## Finding a crystal with a target bulk modulus among crystals of space group P3m1

Which of the 8 crystals of space group P3m1 has a bulk modulus within 3.00 GPa of 106.20 GPa? I calculated the candidates in turn with PET-OMat-S, using UPET 0.3.1. The mean nearest-neighbour distance of each candidate is known from earlier calculations and is listed below.

```
candidate	mean nearest-neighbour distance (Å)
AlCuAg	2.619
Y2AlInN4	2.105
VCoRuSi6	2.376
Al2InAsP2	2.450
NiAuSnSb	2.663
MgCdCu2O4	2.012
ScAl3Ga2N6	1.933
Nb4V2C3N3	2.156
```

For crystals of space group P3m1, previous results indicate that the mean nearest-neighbour distance and the bulk modulus tend to move in opposite directions: where the mean nearest-neighbour distance is larger, the bulk modulus is mostly lower. This informs the order of candidates.

The calculation for ScAl3Ga2N6, the first candidate, gives 171.18 GPa. Since the result is above the target, I chose a crystal with a larger mean nearest-neighbour distance, namely Nb4V2C3N3 (2.156 Å), which gave 269.14 GPa. Contrary to the expected trend, Nb4V2C3N3 took the result further from the target. The mean nearest-neighbour distance alone does not decide the outcome. Since the result is above the target, I chose a crystal with a larger mean nearest-neighbour distance, namely NiAuSnSb (2.663 Å), which gave 91.38 GPa. A linear estimate from the last two points places the target near a mean nearest-neighbour distance of 2.621 Å. The closest remaining candidate is AlCuAg, at 2.619 Å, which yielded 107.17 GPa. That matches the target of 106.20 GPa, so this crystal is the one looked for.